### Finding a crystal with the wanted effective hole mass among crystals that contain strontium

Using LDA in FLEUR, we go through 10 crystals that contain strontium one at a time, looking for an effective hole mass of 0.489 mₑ within 0.030 mₑ. For the structures, we relied on a prior relaxation with r2SCAN. Earlier calculations give us the minimum direct gap of every candidate, listed below.

| candidate | minimum direct gap (eV) |
|---|---|
| Sr2SiO4 (I4/mmm) | 4.47 |
| BaSrSn (half-Heusler) | 0.30 |
| SrO (rock salt) | 3.25 |
| SrPH (R3m) | 1.58 |
| BaSrCu2S2F2 (P4mm) | 1.47 |
| SrHfAl2O6 (P4/mmm) | 2.71 |
| SrAg2Te2 (P-3m1) | 0.63 |
| SrS (rock salt) | 2.77 |
| SrTiAl2O6 (P4/mmm) | 0.86 |
| SrAg2S2 (P-3m1) | 0.59 |

Earlier results for crystals that contain strontium show that those with a larger minimum direct gap mostly have a larger effective hole mass. We use this to guide the choice. Our first calculation, for BaSrCu2S2F2, gives 0.851 mₑ. Above the target, so we choose BaSrSn, whose minimum direct gap of 0.30 eV is smaller, and obtain 0.472 mₑ. That matches 0.489 mₑ within the tolerance, so this crystal is our answer.